Among 9 crystals that contain gadolinium, which one has a band gap of 1.18 eV, within 0.10 eV? We calculate the band gap one candidate at a time with PBE in VASP. Each candidate's volume per atom is already known from earlier calculations, and the table below lists them:

| candidate | structure | volume per atom (Å³) |
|---|---|---|
| GdAlO3 | C2/m | 12.39 |
| LaGdSO2 | P3m1 | 18.62 |
| LaGdSeO2 | P3m1 | 19.58 |
| Gd2MgGe2 | P4/mbm | 23.15 |
| LaGdTeO2 | P3m1 | 21.35 |
| GdCo2GeSn | I4mm | 17.93 |
| GdLuIn2 | Heusler | 26.45 |
| GdInPb | P6_3/mmc | 28.75 |
| GdCuSb2 | P4/nmm | 23.35 |

So, going by earlier results for crystals that contain gadolinium, a larger volume per atom mostly means a smaller band gap, and that is how the candidate is chosen.

The first calculation is for Gd2MgGe2, and the result is 0.00 eV. Since that is too low, LaGdSO2, with a smaller volume per atom of 18.62 Å³, is next. Result: 2.42 eV. The linear estimate from the last two results is a volume per atom of about 20.94 Å³. Of those left, LaGdTeO2 is nearest, with 21.35 Å³, and it comes out at 0.60 eV. Drawing a straight line through the last two points, the target should sit near a volume per atom of 20.48 Å³. The closest remaining candidate is LaGdSeO2, at 19.58 Å³, which gives 1.76 eV. So here is where the search ends up. Going by the results so far and the rule we used to steer it, the crystal we want should have its volume per atom somewhere between 19.58 Å³ and 21.35 Å³, but none of the untried candidates falls in that window. After four runs, the closest we got was the value of LaGdTeO2, at 0.60 eV.